The question is which of 10 crystals of space group P6_3mc has an effective hole mass of 0.599 mₑ, within 0.020 mₑ. I calculated the effective hole mass for one candidate at a time, with PBE in GPAW 26.7.0.

From earlier calculations we have the minimum direct gap for each candidate:

```
candidate,minimum direct gap (eV)
ZnHgS2,0.425
Zn3Te2Se,0.564
ZnSnTe2,0.863
TaGaC2,1.144
VGaC2,0.791
HfTiC2,0.695
ZnPbTe2,0.927
Be2HgS3,1.085
AlGaCO,0.664
K6ZnTe4,1.625
```

I went by a trend seen in earlier results for crystals of space group P6_3mc. Those with a larger minimum direct gap mostly have a larger effective hole mass.

The first candidate is ZnPbTe2. Its effective hole mass comes out as 0.439 mₑ.

The result is below the target. I moved to a crystal with a larger minimum direct gap, Be2HgS3 with 1.085 eV. It comes out at 0.592 mₑ.

That settles it, after two runs in total.